Calculations with LDA in SIESTA were run on 11 crystals of space group P3m1, one at a time, to find one whose density of states near the Fermi level reached 0.47 states/eV per atom within 0.01 states/eV per atom. The crystal structures had been relaxed with r2SCAN+rVV10 before these calculations. Known beforehand, the mean atomic mass of each candidate is listed below.

```
candidate   mean atomic mass (u)
Si2GeC3                    27.47
Sn2TeSe3                  100.32
Re2TeSe3                  122.82
Si3Ge2PbC2                 57.59
HfSi3Ge2C2                 54.00
TaSn2Se4S2                 88.71
Hf2TaSe4S2                101.99
HfSi2C3                    45.12
AlGa2SbN2                  52.70
TaW2Se4S2                 103.18
ZrSi3Ge2C2                 43.10
```

Earlier results for crystals of space group P3m1 showed that those with a higher mean atomic mass mostly had a higher density of states near the Fermi level. This guided the choice of candidates.

1. Started with AlGa2SbN2, which gave 0.20 states/eV per atom.
2. Result too low. Moved to a higher mean atomic mass with TaSn2Se4S2 (88.71 u): 0.29 states/eV per atom.
3. Since the value was too low, the next candidate needed a higher mean atomic mass. TaW2Se4S2, at 103.18 u, was run and gave 0.47 states/eV per atom.

That matched the target of 0.47 states/eV per atom within the tolerance, and the search among crystals stopped here.